# Finding the biaxial strain in the (001) plane that gives Al4Bi2O9 (Pbam) a chosen strain normal to the plane

This example asks at which biaxial strain in the (001) plane the strain normal to the plane of Al4Bi2O9 (Pbam) equals -0.64 %, to within 0.09 %. We answer it by calculations in VASP with PBEsol. Calculations are available only at the following settings: -2, -1, +1 and +2 %.

We start at +1 % and obtain -0.48 %. The value so far is too high. Since a crystal that is stretched in a plane usually gets thinner across it, the next setting should lie on the side this indicates, so we try +2 %. It gives -0.92 %. Since +1 % and +2 % are adjacent settings and their results bracket -0.64 % without either being close enough, no setting satisfies the target. The best we can do is +1 %, which gives -0.48 %. A straight line through the two results crosses the target near +1.4 %.